ZnAlInO4 (Imma): matching a target density through the strain along [010] under uniaxial stress

Our goal was a density of 5.929 g/cm³, within 0.006 g/cm³, for ZnAlInO4 (Imma). The question was which strain along [010] under uniaxial stress gave this, and we found out by calculation with r2SCAN in the unnamed plane-wave code. We could only run calculations at -4.5, -3, -1.5 and 0 %, so we limited the search to these settings.

As a starting point we chose 0 %. The result was 5.816 g/cm³.

We were too low at this stage. Since stretching a crystal usually lowers its density, we moved to -1.5 %, on the side that should correct this. That run gave 5.854 g/cm³.

A linear estimate from the last two runs put the target near -4.5 %. We used -4.5 %, the closest setting we could take, and obtained 5.933 g/cm³.

That result fell within the tolerance of the target, and we ended the search after three runs.

The table below lists all the runs described above, in the order in which they were made.

```
strain (%)  density (g/cm³)
0                     5.816
-1.5                  5.854
-4.5                  5.933
```